This report tracks a search: we vary the share of Zr replaced by Ti for Zr (hcp) until its volume per atom reaches 18.06 Å³ within 0.30 Å³, calculating with PBE in VASP. At present the workflow accepts just the settings 0, 25, 50, 75 and 100 %.

The first run, at 100 %, gives 17.29 Å³.

Because the first run starts at the end of the available range and falls short of the target, the search continues only on the remaining side. Setting 75 % follows and yields 18.88 Å³.

The target of 18.06 Å³ lies between the results for 75 % and 100 %, two neighbouring settings, but neither result falls within the tolerance. The closest is 100 %, with 17.29 Å³. A straight line between the two results reaches the target at about 88 %.